## Screening crystals of space group I4/mcm by shear modulus

The task: find one of 9 crystals of space group I4/mcm whose shear modulus is 43 GPa, within 1 GPa. We calculate candidates one by one with SevenNet-0 in SevenNet. Here is the mean nearest-neighbour distance of each candidate, as known from earlier calculations.

```
candidate,mean nearest-neighbour distance (Å)
KBa4Sb3O,2.9018
KBa4P3O,2.6957
In2Co,2.7054
Ir3Ge,2.5451
Hf2Co,2.6963
Cs3MgBr5,3.0483
Na2Zn,2.9944
Cd2Pd,2.8116
V2Co,2.4057
```

The choice follows a trend from earlier results for crystals of space group I4/mcm: a larger mean nearest-neighbour distance mostly comes with a lower shear modulus.

Candidate one is In2Co. The calculation gives 19 GPa. We need a higher value, so we move to a smaller mean nearest-neighbour distance. V2Co has 2.4057 Å and gives 44 GPa. This crystal meets the target. No further calculation is needed.